At what pressure does the density of BaZrN2 (P4/nmm) come to 6.55 g/cm³, within 0.04 g/cm³? Calculations with r2SCAN in the unnamed plane-wave code answer this. The computed data cover only the settings 0, 4, 8, 12 and 16 GPa.

Run one, at 0 GPa, gives 5.83 g/cm³. The value so far is too low. Since pressure raises the density, the next run uses 4 GPa, which gives 6.04 g/cm³. A straight line through the last two runs reaches the target at about 13.7 GPa, and the nearest available setting, 12 GPa, gives 6.40 g/cm³. By a straight line through the two latest runs, the target lies at about 15.3 GPa, so 16 GPa is next, giving 6.56 g/cm³. This is within the tolerance of the target, and the search ends.